The thickness of a film with (11-20) faces at which Bi4Te3 (R-3m) reaches a target surface energy

We want to find the thickness of a film with (11-20) faces at which the surface energy of Bi4Te3 (R-3m) reaches 0.462 J/m², within 0.002 J/m². To answer this, we run calculations with PBEsol in VASP. We can only run the calculations at 4.4, 6.7, 8.9 and 11.1 Å.

The search starts at 8.9 Å, where the result is 0.466 J/m². Because the result is too high and one run gives no direction, we add a run at 6.7 Å, which yields 0.461 J/m². The search stops here, with two runs in total, because this value matches 0.462 J/m² closely enough.